### Searching crystals of space group P-43m for a chosen minimum direct gap

Among 12 crystals of space group P-43m, we search for one whose minimum direct gap equals 1.23 eV to within 0.10 eV. Each candidate is calculated in turn with r2SCAN in GPAW 26.7.0. The structures used here had previously been relaxed with PBEsol.

We start from the mean atomic mass of the candidates, which is known and listed here.

| candidate | mean atomic mass (u) |
|---|---|
| AlGa3Sb4 | 90 |
| K4SnTe4 | 87 |
| GaAl3N4 | 26 |
| Cs4SnS4 | 87 |
| Ga4As3P | 67 |
| Rb4SnS4 | 65 |
| RbHfCu3Se4 | 86 |
| Tl4SnS4 | 118 |
| LiAlH4 | 6 |
| SiSn3C4 | 54 |
| Al3InAs4 | 62 |
| Si5Sn3 | 62 |

Within crystals of space group P-43m, earlier results link a higher mean atomic mass to a smaller minimum direct gap in most cases, which offers a guide for the search.

For Rb4SnS4, the first candidate, the calculated minimum direct gap is 2.57 eV. Since the value is too high, we move to a crystal with a higher mean atomic mass, namely AlGa3Sb4 at 90 u. Its result is 0.77 eV. A linear estimate from the last two results suggests a mean atomic mass near 84 u. The closest remaining candidate is RbHfCu3Se4, with 86 u, which yields 1.70 eV. As the value is too high, the next candidate should have a higher mean atomic mass. For K4SnTe4, with 87 u, the calculation gives 1.18 eV. The search thus ends with this crystal, which matches the target of 1.23 eV within the tolerance. In total it took four runs.